At which biaxial strain in the (001) plane does SnPbO3 (Amm2) reach a volume per atom of 12.7 Å³, to within 0.1 Å³? This is settled by LDA calculations run in GPAW 26.7.0. Runs can be done at -3.6, -2.4, -1.2 and 0 % only.

A first run is made at 0 % and gives 13.3 Å³. Because stretching a crystal usually gives it more volume, a value that is too high means stepping toward −2.4 %. Result: 12.9 Å³. A straight line through the last two runs reaches the target near −3.6 %. The nearest available setting is −3.6 %, which gives 12.7 Å³. This meets the tolerance. Search finished.

The table below collects every run so far, in order of execution.

| strain (%) | volume per atom (Å³) |
|---|---|
| 0 | 13.3 |
| −2.4 | 12.9 |
| −3.6 | 12.7 |